### The strain along [010] under uniaxial stress at which MgZn2CdTe4 (Pmm2) reaches a chosen minimum direct gap

The minimum direct gap of MgZn2CdTe4 (Pmm2) depends on the strain along [010] under uniaxial stress, and the task is to find the setting at which it equals 1.01 eV within 0.01 eV. All calculations use PBE in Quantum ESPRESSO 7.5. Runs can be carried out only at 0, +1.5, +3 and +4.5 %, so the answer has to be found among these settings.

At 0 %, the first run gives a value of 1.10 eV.

With the first run at an extreme setting and its value too high, all remaining choices lay on one side. Of these, +3 % was taken next. Its result was 1.00 eV.

This is close enough to the target to end the search, which took two runs in total.

By interpolation between the calculated results, exactly 1.01 eV would correspond to a setting of about +2.70 %.